**Determination of the pressure required for a target maximum zone-centre phonon frequency without LO shift in Si3N4 (P6_3/m)**

The aim was to identify the pressure at which Si3N4 (P6_3/m) has a maximum zone-centre phonon frequency without LO shift of 1067 cm⁻¹, within 2 cm⁻¹. To this end, PBEsol calculations were carried out with Quantum ESPRESSO. The available settings are restricted to 0, 2.5, 5 and 7.5 GPa.

The search was started at 0 GPa, where 1043 cm⁻¹ was found. The first run was performed at an end of the range of settings and fell short of the target. The remaining candidates therefore lay on one side only, and the calculation was repeated with 2.5 GPa, giving 1055 cm⁻¹.

A straight line through the last two runs reaches the target at about 5.0 GPa. The nearest available setting, 5 GPa, gave 1067 cm⁻¹. The deviation from the target of 1067 cm⁻¹ is smaller than the tolerance, and the search was stopped at this point.

All runs described above are listed in the following table in the order in which they were performed.

```
pressure (GPa),"max. phonon at Γ, no LO shift (cm⁻¹)"
0,1043
2.5,1055
5,1067
```